Screening of crystals of space group P4/nmm for a target density

The aim was to identify, among 13 crystals of space group P4/nmm, a crystal whose density equals 2.8 g/cm³ to within 0.3 g/cm³. Calculations at the PBE level were run with VASP 6.6.1 for one candidate at a time. For all candidates, the mean atomic mass was known beforehand. The values are given below.

```
candidate  mean atomic mass (u)
EuPdPtAs2                   121
Bi4TeSO4                    106
YScN2                        40
CoNiGe4                      68
Fe2P                         48
CdPtC2                       83
LiBe2SiGe                    25
HfTiN2                       64
LaFeNO                       56
SmSbTe                      133
PIF4                         39
LiFeP                        31
LaCuSbO                      85
```

In earlier results for crystals of space group P4/nmm, candidates with a higher mean atomic mass mostly showed a higher density as well. The search is directed accordingly.

For EuPdPtAs2, calculated first, the result was 10.1 g/cm³. The value exceeds the target. Accordingly, LiBe2SiGe, whose mean atomic mass is lower at 25 u, was calculated next and yielded 2.9 g/cm³. This crystal is therefore the one that was sought, and the search is ended.